Using UPET and PET-OMat-S, the mean nearest-neighbour distance of 11 crystals that contain indium is calculated candidate by candidate until one reaches 2.8918 Å within 0.0300 Å. The candidates, with their known mean atomic mass, are:

```
candidate      structure  mean atomic mass (u)
InCdAgSiSe4          I-4                  84.9
Al3Ga2In3P3N5         Cm                  45.5
HfInN2            P4/mmm                  80.3
Al4InSb5              Cm                  83.2
AlIn3N4           P6_3mc                  53.4
VIn2CS             P-6m2                  64.9
GaInTeSe            P2/m                  97.8
InCu3           P6_3/mmc                  76.4
Zr2GaInN4           Cmmm                  52.9
In2FeCu4W           R-3m                  90.4
GaIn3As2N2          Fmm2                  74.0
```

For crystals that contain indium, a higher mean atomic mass mostly goes with a larger mean nearest-neighbour distance, as earlier results show. We use this to choose.

The first candidate is AlIn3N4, whose mean nearest-neighbour distance comes out as 2.0065 Å. Too low, then. Next is GaInTeSe, whose mean atomic mass of 97.8 u is higher, and it yields 2.8926 Å. That result matches the target of 2.8918 Å, and the search stops after two runs.